For Pb2TeSe (Pmmm), we look for the share of Se replaced by S that brings the density to 7.88 g/cm³, within 0.01 g/cm³. Each setting is calculated with PET-OMat-S, using UPET. Only the following settings can be run: 0, 33.3, 66.7 and 100 %.

A first calculation at 100 % gives 7.62 g/cm³. Next run: 66.7 %, which gives 7.70 g/cm³. It was chosen because the first run used a setting at one end of the range and gave too low a value, so all remaining candidates lie on one side.

The last step went the right way but not far enough, so the next run is at 33.3 %, further on. It gives 7.75 g/cm³. The change went the right way, so we go on to 0 %. The result is 7.88 g/cm³. Since this lies within the tolerance, the setting is accepted and the search ends.